Finding a crystal with a target minimum direct gap among crystals that contain lanthanum

Which of 8 crystals that contain lanthanum has a minimum direct gap of 2.4 eV, within 0.1 eV? We calculate the minimum direct gap one candidate at a time with TPSS in Quantum ESPRESSO. All crystals entered the calculations in structures previously relaxed with PBEsol.

For every candidate, the mean atomic mass is known beforehand and given below.

| candidate | mean atomic mass (u) |
|---|---|
| KLaHf2O6 (Amm2) | 63 |
| KLaS2 (R-3m) | 61 |
| KLaTi2O6 (Amm2) | 37 |
| La2Ti2O7 (Cmc2_1) | 44 |
| NaLaTi2O6 (P4/mmm) | 35 |
| LaYAl2O6 (P4/mmm) | 38 |
| LaYO3 (P3m1) | 55 |
| La3ScO6 (R3) | 56 |

Candidates are chosen using a trend seen in earlier results for crystals that contain lanthanum. Those with a higher mean atomic mass mostly show a larger minimum direct gap.

1. First, La2Ti2O7: the result is 3.2 eV.
2. The result exceeds the target. We move to a lower mean atomic mass and take NaLaTi2O6 (35 u), which yields 2.4 eV.

That meets the target of 2.4 eV within the tolerance. The search ends here, after two runs.